### Pressure needed for a chosen density of states near the Fermi level in Si3Sn2C (P3m1)

Question: at which pressure does the density of states near the Fermi level of Si3Sn2C (P3m1) come to 0.27 states/eV per atom, within 0.01 states/eV per atom? I answer it with PBE calculations in CP2K. Runs are possible at 0, 2, 4 and 8 GPa only.

At 0 GPa the result is 0.23 states/eV per atom. Since the first run sat at an extreme setting and gave too low a value, only one direction is left to search. The next run used 4 GPa. It gave 0.30 states/eV per atom.

Drawing a straight line through the last two results, I expect the target at about 2.3 GPa. At 2 GPa, the nearest setting, the result is 0.27 states/eV per atom. That meets the target of 0.27 states/eV per atom, and I end the search.